**Search over strain along [010] under uniaxial stress for a chosen uniaxial stress in ZnSn5O6 (Pmm2)**

For ZnSn5O6 (Pmm2), the strain along [010] under uniaxial stress giving a uniaxial stress of 0.203 GPa within 0.030 GPa is sought by calculation (PBE+D3(BJ), CP2K 2026.2). Settings that can be run are limited to -2, -1, +1 and +2 %.

At -1 % the first run gives -0.164 GPa. The value is too low. More stretching needs more tensile stress, so the search moves to +2 %, which gives 0.387 GPa.

From a linear estimate through the last two points, the target lies at about +1.0 %. The nearest setting available is +1 %, which gives 0.185 GPa. That meets the target 0.203 GPa within tolerance. Search stopped after three runs.